### Looking through chlorine-doped crystals for the right substitution energy

My goal was to find, among 9 chlorine-doped crystals, one whose substitution energy comes to 1.9 eV within 0.1 eV. I ran r2SCAN+rVV10 calculations in the unnamed code for one candidate at a time. The table below lists the change in volume per atom of each candidate, which I took from earlier calculations.

<table>
<tr><th>candidate</th><th>crystal structure</th><th>defect</th><th>change in volume (%)</th></tr>
<tr><td>ZnAlNO</td><td>Pmc2_1</td><td>Cl-doped, cell of 32 atoms</td><td>5.032</td></tr>
<tr><td>WTe2</td><td>P6_3/mmc</td><td>Cl-doped, cell of 24 atoms</td><td>-1.261</td></tr>
<tr><td>Mg3Pb4Se4S3</td><td>R3m</td><td>Cl-doped, cell of 42 atoms</td><td>-0.401</td></tr>
<tr><td>HfS2</td><td>CdI2 type</td><td>Cl-doped, cell of 27 atoms</td><td>-0.271</td></tr>
<tr><td>WMo3Te4S4</td><td>P3m1</td><td>Cl-doped, cell of 48 atoms</td><td>0.487</td></tr>
<tr><td>SrHBr</td><td>P4/nmm</td><td>Cl-doped, cell of 48 atoms</td><td>-0.572</td></tr>
<tr><td>Sr2RuO4</td><td>I4/mmm</td><td>Cl-doped, cell of 35 atoms</td><td>3.073</td></tr>
<tr><td>PbO2</td><td>Pa-3</td><td>Cl-doped, cell of 24 atoms</td><td>5.179</td></tr>
<tr><td>WMo3Te7Se</td><td>P3m1</td><td>Cl-doped, cell of 48 atoms</td><td>-0.789</td></tr>
</table>

Among chlorine-doped crystals, a larger change in volume per atom has mostly gone with a higher substitution energy in earlier results. I let that steer which candidate to try.

1. The first crystal I calculated was Cl-doped WTe2, which gave -0.2 eV.
2. As the last result was too low, the search moved to a larger change in volume per atom and took Cl-doped WMo3Te4S4 (0.487 %), giving 0.8 eV.
3. A linear estimate from the two latest results gives a change in volume per atom near 2.410 %. I picked Cl-doped Sr2RuO4, whose change in volume per atom of 3.073 % is closest, and found 1.2 eV.
4. That was too low. I tried Cl-doped ZnAlNO next, with a change in volume per atom of 5.032 %, which is larger, and found 5.4 eV.

After four runs, I have to stop the search without a match. Going by the results so far and the rule I used to pick candidates, the crystal we want should have a change in volume per atom between 3.073 % and 5.032 %, but none of the candidates I haven't tried yet falls in that range. The closest I got was Cl-doped Sr2RuO4's, at 1.2 eV.